I wanted one of 9 crystals that contain oxygen with a band gap of 2.716 eV, within 0.100 eV. The candidates were calculated one by one with r2SCAN+D3(BJ)-ATM in the unnamed code. For each candidate, the formation energy is already available from earlier calculations:

```
candidate         formation energy (eV/atom)
BaZnSO (Cmcm)                         −2.110
AlGaAu2O4 (R-3m)                      −1.720
Mg2SnO4 (spinel)                      −2.515
ScInO3 (R3c)                          −2.848
GaInO3 (R32)                          −1.939
P4S3O3 (C2)                           −0.826
CuAg3O2 (R-3m)                        −0.236
TiWO4 (P-6m2)                         −2.373
YAlO3 (R-3c)                          −3.666
```

Earlier results for crystals that contain oxygen show that a higher formation energy mostly goes with a smaller band gap, so that's a useful guide for picking the next candidate.

First up: ScInO3, with a band gap of 3.544 eV.

Too high. Moving to a higher formation energy, the next candidate is TiWO4 (−2.373 eV/atom), which gives 0.000 eV.

A straight line through the last two results puts the target at a formation energy of about −2.737 eV/atom. Of the candidates left, Mg2SnO4 is closest (−2.515 eV/atom), and it gives 2.761 eV.

This one meets the target of 2.716 eV, so the search ends here after three runs.